Search across 10 crystals of space group P4/mmm. Target Debye temperature: 233.8 K ± 20.0 K. Each candidate is run with PBEsol in Quantum ESPRESSO 7.5.

Earlier calculations supply mean nearest-neighbour distance for all candidates, listed below.

| candidate | mean nearest-neighbour distance (Å) |
|---|---|
| TaMoC2 | 2.188 |
| Ba2TeSe | 3.384 |
| GeSnTe2 | 3.050 |
| Sr2TeSe | 3.208 |
| TaMo3 | 2.728 |
| TiGaN2 | 2.094 |
| Ti2GaCu | 2.679 |
| MnCo | 2.412 |
| ZnNi | 2.479 |
| NbAlRu2 | 2.643 |

Guide for the selection: in earlier results for crystals of space group P4/mmm, mean nearest-neighbour distances and Debye temperatures mostly move in opposite directions.

1. Ti2GaCu is run first and gives 414.8 K.
2. Result too high. Next candidate GeSnTe2, mean nearest-neighbour distance 3.050 Å, larger than before. Result 254.9 K.
3. The last two points, joined by a straight line, reach the target at mean nearest-neighbour distance ≈ 3.099 Å. Next Sr2TeSe (3.208 Å): 234.4 K.

Match found after three runs: this is the crystal that was sought.